Which biaxial strain in the (11-20) plane gives CdSe (wurtzite) the mean nearest-neighbour distance we want

Goal: find the biaxial strain in the (11-20) plane at which the mean nearest-neighbour distance of CdSe (wurtzite) is 2.673 Å, give or take 0.001 Å. The calculations are done with PBE in the unnamed code. Runs can only be done at the following settings: -1.6, -0.8, 0, +0.8 and +1.6 %.

Our first run is at +1.6 %, with a result of 2.691 Å. Running +0.8 % next gives 2.687 Å. The choice of side comes from the fact that stretching a crystal usually moves its atoms apart, and the value before it was too high. A linear estimate based on the last two runs lands at about −2.00 %. The run at the nearest setting, −1.6 %, gives 2.665 Å. Drawing a straight line through the last two results puts the target near −0.73 %. We run the closest setting, −0.8 %, and get 2.673 Å. With that, the result is inside the tolerance and no further runs are needed.